A search for a given minimum direct gap among crystals of space group P3

We search 10 crystals of space group P3 for a minimum direct gap of 1.2 eV, within 0.2 eV, using PBE calculations in GPAW, one candidate after another. From earlier calculations, the mean nearest-neighbour distance is already known for each candidate:

```json
[
  {"candidate": "ZrSi3O8", "mean nearest-neighbour distance (Å)": 1.660},
  {"candidate": "HfSi3O8", "mean nearest-neighbour distance (Å)": 1.660},
  {"candidate": "Si2GeCO8", "mean nearest-neighbour distance (Å)": 1.538},
  {"candidate": "ZrSi2GeO8", "mean nearest-neighbour distance (Å)": 1.675},
  {"candidate": "K4TaSbO6", "mean nearest-neighbour distance (Å)": 2.206},
  {"candidate": "TiSi3O8", "mean nearest-neighbour distance (Å)": 1.649},
  {"candidate": "Si3SnO8", "mean nearest-neighbour distance (Å)": 1.658},
  {"candidate": "Si3GeO8", "mean nearest-neighbour distance (Å)": 1.642},
  {"candidate": "Si3C", "mean nearest-neighbour distance (Å)": 1.946},
  {"candidate": "Si3Sn", "mean nearest-neighbour distance (Å)": 2.431}
]
```

Earlier results for crystals of space group P3 show that those with a larger mean nearest-neighbour distance mostly have a smaller minimum direct gap, and this guides the choice.

1. We start with ZrSi2GeO8. Its minimum direct gap comes out as 4.3 eV.
2. With the value above the target, K4TaSbO6 is chosen for its larger mean nearest-neighbour distance of 2.206 Å. It yields 3.1 eV.
3. The result is too high, so the search moves to a larger mean nearest-neighbour distance. For Si3Sn, with 2.431 Å, the value is 0.4 eV.

After three runs, the search stops without a match. The results so far and the rule behind the search say that the wanted crystal should have a mean nearest-neighbour distance between 2.206 Å and 2.431 Å. None of the untried candidates falls in that range. The closest result was that of Si3Sn, with 0.4 eV.